Which of 10 crystals that contain potassium has an effective electron mass of 0.244 mₑ, within 0.020 mₑ? To find out, we calculate the effective electron mass of one candidate after another with r2SCAN in GPAW. Before these calculations, all structures were relaxed with PBEsol. For each candidate, the band gap is already known from previous calculations. The values are:

```
candidate                 band gap (eV)
K4HF3 (P4/mmm)                      4.2
K3Li3AsP (R3m)                      1.6
KTaO3 (cubic perovskite)            2.6
K2SnF6 (P-3)                        6.3
KLaZr2O6 (Amm2)                     3.8
CsKSnCl6 (F-43m)                    3.1
KCaZrTaO6 (F-43m)                   3.3
RbK3Na4Te4 (P-43m)                  2.6
KLuHf2Se6 (Amm2)                    0.5
CsKHfF6 (P3m1)                      8.2
```

For crystals that contain potassium, previous results indicate that the effective electron mass is mostly larger where the band gap is larger. This trend is used to choose candidates.

For RbK3Na4Te4, the first crystal calculated, the result is 0.281 mₑ.

Since the value is too high, the next candidate is K3Li3AsP, with a smaller band gap of 1.6 eV. Its result is 0.233 mₑ.

This crystal is the one sought, and the search ends with two runs in total.